**Search for the biaxial strain in the (001) plane that gives CoNi2Ge6 (I4/mmm) the wanted strain normal to the plane**

Using VASP 6.6.1 with PBE, a series of runs for CoNi2Ge6 (I4/mmm) was made to locate the biaxial strain in the (001) plane that gives a strain normal to the plane of 0.968 % to within 0.100 %. At -1, -0.5, +0.5 and +1 %, and at no other setting, runs could be performed.

At +0.5 %, the initial value is -0.566 %. The value obtained so far is too low. Since a crystal that is stretched in a plane usually gets thinner across it, the next run uses -0.5 %, which gives 0.602 %.

A straight line through the last two runs reaches the target at about -0.81 %. The nearest available setting is -1 %, which gives 1.233 %. Between the adjacent settings -1 % and -0.5 % the results enclose 0.968 % without either lying within the tolerance. A linear estimate between them gives about -0.79 %. The closest of the computed results is 1.233 %, obtained for -1 %.